The question is which pressure gives InCuSnO4 (Pmc2_1) a mean nearest-neighbour distance of 2.0991 Å, with a tolerance of 0.0010 Å. r2SCAN calculations in VASP settle it. Only the settings 0, 2.5, 5, 7.5 and 10 GPa are available for calculation, and no values in between can be run.

The first run, at 10 GPa, gives 2.0806 Å.

It is known that pressure usually brings the atoms closer together. Because the current value is too low, the next run used 5 GPa and obtained 2.0925 Å.

The last two runs, joined by a straight line, point to about 2.2 GPa. At 2.5 GPa, the nearest available setting, the result is 2.0990 Å.

Since the result is within the tolerance, the search ends.